Matching a required formation energy within a set of crystals that contain tantalum

Calculations with PBE+D3(BJ) in the unnamed code were run on one candidate at a time to find which of 12 crystals that contain tantalum had a formation energy of -1.19 eV/atom, within 0.08 eV/atom.

For each candidate, mean nearest-neighbour distance was available from earlier calculations and is shown here.

```
candidate    structure  mean nearest-neighbour distance (Å)
TaWSe4            C2/m                                 2.55
LiTa2O5           Pmmn                                 1.96
TaGaF5            Immm                                 1.98
TaS2          P6_3/mmc                                 2.47
TaBiTe2Se2        P3m1                                 2.82
HfTaTe2Se2          Cm                                 2.68
TaBiSe2S2         P3m1                                 2.66
TaWSe4           P-6m2                                 2.56
TaAlF5            Immm                                 1.84
TaSe2         P6_3/mmc                                 2.59
TaSbCl8           P2/m                                 2.40
TaNbW2Se4S4      P-6m2                                 2.50
```

Among crystals that contain tantalum, a larger mean nearest-neighbour distance had mostly gone with a higher formation energy in earlier results, and the choice was guided by this. The first calculation, for HfTaTe2Se2, gave -0.76 eV/atom. To bring the value down toward the target, TaNbW2Se4S4 was taken next for its smaller mean nearest-neighbour distance of 2.50 Å. The result was -0.88 eV/atom. The last two results, joined by a straight line, suggested a mean nearest-neighbour distance of about 2.03 Å. The next run was therefore for TaGaF5, at 1.98 Å, and gave -2.18 eV/atom. A straight line through the last two results gave about 2.38 Å for the mean nearest-neighbour distance at the target. The candidate left closest to this was TaSbCl8, at 2.40 Å, and it gave -1.16 eV/atom. This crystal met the tolerance, and the search ended with it. In total, four runs were made.